Goal: among 11 crystals that contain magnesium, one with a formation energy of -1.562 eV/atom, within 0.100 eV/atom. Candidates run one by one with PBEsol in GPAW 26.7.0.

The mean nearest-neighbour distance of each candidate is known from earlier calculations.

| candidate | mean nearest-neighbour distance (Å) |
|---|---|
| MgTiS3 (R-3) | 2.404 |
| Mg2ZnGe3S6 (P2/m) | 2.600 |
| MgNb2 (P6_3/mmc) | 2.740 |
| Mg3Ti2O7 (Cmc2_1) | 1.938 |
| LiMgAuSn (F-43m) | 2.860 |
| MgAgF3 (cubic perovskite) | 2.122 |
| LiMgSb (P6_3mc) | 2.844 |
| MgZnCd2O4 (Cm) | 2.018 |
| MgNb3 (Cu3Au type) | 2.930 |
| MgCuO2 (P-6m2) | 2.011 |
| Mg6TeSeS4 (P3m1) | 2.481 |

Earlier results for crystals that contain magnesium show that those with a larger mean nearest-neighbour distance mostly have a higher formation energy. This guides the choice.

The first candidate, MgNb2, gives 0.370 eV/atom. To bring the result down, MgZnCd2O4 was tried, having a smaller mean nearest-neighbour distance of 2.018 Å. It gives -1.492 eV/atom. This is the crystal sought, found after two runs.